Among 14 crystals of space group P31m, one with a minimum direct gap of 1.625 eV, within 0.100 eV, was sought. Candidates were calculated one after another with PBEsol in VASP. Values of volume per atom for all candidates were available from earlier calculations and are tabulated below.

```
candidate     volume per atom (Å³)
Cs3As5O9                     22.18
Mg3SeS2                      23.67
Mg3Zn2CdTe6                  31.65
YSc3Al3In2N9                 10.88
Zn6Te5Se                     27.00
Y5AlN6                       15.74
SiGe5Sn3C9                   13.04
Al3GaB2N6                     8.93
Zn6TeS5                      20.52
GaIn5P6                      24.41
Zn6Te5S                      26.33
Cd6TeS5                      26.19
Al2GaB3N6                     8.32
Al3GaB2P6                    17.09
```

For crystals of space group P31m, earlier results indicated that the minimum direct gap was mostly smaller when the volume per atom was larger. Candidates were picked on that basis.

For Al2GaB3N6, the first candidate, the result was 3.966 eV.

Too high. A larger volume per atom was sought, and GaIn5P6, at 24.41 Å³, gave 0.722 eV.

A straight line through the two latest results set the target near a volume per atom of 19.93 Å³, so Zn6TeS5, at 20.52 Å³, was calculated next. It gave 1.708 eV.

With this result inside the tolerance, the crystal was identified and no further candidates were examined. The search used three runs.